**Searching crystals of space group R3 for a given longitudinal speed of sound**

We seek, among 11 crystals of space group R3, one with a longitudinal speed of sound of 4.53 km/s (tolerance 0.10 km/s). Candidates are calculated one by one with PET-OMat-S in UPET. Known values of mean atomic mass for the candidates:

```
candidate,mean atomic mass (u)
Ni4Si3Ge,48.96
Ca3Si5Ge,37.03
ScAl2RuO6,29.60
Si3Ge3N8,29.59
Al9Co4Ni2,39.73
Si3Sn3N8,39.46
Fe4Te3S5,63.87
IrRu3Ge4,98.24
Si3Pb3N8,58.42
FeCo3Si3Ge,48.69
NbV3W2C3,72.16
```

We are guided by earlier results for crystals of space group R3: where the mean atomic mass is higher, the longitudinal speed of sound is mostly lower. The calculation for FeCo3Si3Ge, taken first, gives 6.81 km/s. Since the value exceeds the target, we choose a higher mean atomic mass: IrRu3Ge4 (98.24 u), which gives 4.58 km/s. The result agrees with the target of 4.53 km/s within the tolerance, so this is the crystal sought.